**Selecting one of the crystals that contain germanium by its density**

The question here is which of 12 crystals that contain germanium has a density of 5.94 g/cm³, to within 0.30 g/cm³. I calculated the density of the candidates one after another with PET-OMat-S, using UPET 0.3.1. The table below gives the known mean atomic mass of every candidate.

```
candidate    structure  mean atomic mass (u)
FeNi4GeO8        F-43m                 35.09
EuPd2Ge2        P4/nmm                102.01
SiGe3               Cm                 61.49
Ta2SiGe3          Amm2                101.31
Si4Ge3Sn2C3         Cm                 50.31
Fe3Ge2           P-6m2                 62.56
NiPt2Ge         Pmn2_1                130.37
BeGeAsP            R3m                 46.88
Fe3Ge         P6_3/mmc                 60.04
HfSiGeO6            P2                 41.69
GeSe2           P6_222                 76.86
SiGe2Pb             P1                 95.14
```

I chose candidates using a trend seen in earlier results for crystals that contain germanium: those with a higher mean atomic mass mostly also have a higher density.

1. I began with GeSe2 and found a density of 3.54 g/cm³.
2. The result lies below the target, which calls for a higher mean atomic mass. I took Ta2SiGe3, at 101.31 u, and its calculation gave 10.48 g/cm³.
3. A linear estimate from the last two results places the target near a mean atomic mass of 85.32 u. The nearest remaining candidate is SiGe2Pb, with 95.14 u, which gave 5.83 g/cm³.

This agrees with 5.94 g/cm³ within the tolerance, so no further candidates needed to be examined.